Using PBE in Quantum ESPRESSO, we look for the biaxial strain in the (001) plane that brings the density of Sr2SnPbO6 (C2/m) to 6.615 g/cm³, within 0.020 g/cm³. Calculations are available at 0, +1.5, +3 and +4.5 % and at no other settings.

We start at +1.5 %. This gives 6.687 g/cm³. To correct a value that is too high, we use the fact that stretching a crystal usually lowers its density. This leads to +4.5 %, and the run gives 6.447 g/cm³. Following a straight line through the last two points, the target should lie near +2.4 %. So the next run is at +3 %, the closest setting, and gives 6.568 g/cm³. No available setting meets the tolerance. The neighbouring settings +1.5 % and +3 % give results on either side of 6.615 g/cm³, and of these +3 % comes closest with 6.568 g/cm³. Interpolating linearly between them, the target would be reached at about +2.4 %.

Here is an overview of all the runs, given in the same order as they were made.

| strain (%) | density (g/cm³) |
|---|---|
| 1.5 | 6.687 |
| 4.5 | 6.447 |
| 3 | 6.568 |